The aim is to identify which of 9 crystals that contain gallium has an effective electron mass of 1.10 mₑ, within 0.04 mₑ. The effective electron mass is calculated for one candidate at a time with PBE in VASP.

The table below lists the band gap of the candidates, as determined in earlier calculations.

```json
[
  {"candidate": "SrScGaO4", "structure": "I4mm", "band gap (eV)": 3.08},
  {"candidate": "ScAlGa2In2N6", "structure": "Cm", "band gap (eV)": 1.20},
  {"candidate": "AlGa4InN6", "structure": "Cm", "band gap (eV)": 1.53},
  {"candidate": "ScGaInN3", "structure": "P-3m1", "band gap (eV)": 0.93},
  {"candidate": "TaGaO4", "structure": "I4_1/amd", "band gap (eV)": 3.64},
  {"candidate": "Nb3Al2GaN8", "structure": "Pm", "band gap (eV)": 1.73},
  {"candidate": "YAlGaN3", "structure": "Imm2", "band gap (eV)": 1.37},
  {"candidate": "TiGa2O5", "structure": "C2/c", "band gap (eV)": 2.31},
  {"candidate": "YScGaN3", "structure": "I4mm", "band gap (eV)": 0.58}
]
```

For crystals that contain gallium, earlier results indicate that the effective electron mass is mostly larger where the band gap is larger. The candidates are chosen on this basis.

YScGaN3 was calculated first and yielded 0.17 mₑ. As the last result is too low, TiGa2O5, with a larger band gap (2.31 eV), was calculated next and gave 1.26 mₑ. A linear estimate from the last two points places the target near a band gap of 2.06 eV. The closest remaining candidate is Nb3Al2GaN8, at 1.73 eV, which yielded 1.06 mₑ. The result lies within the tolerance, and the crystal is taken as the one that was looked for.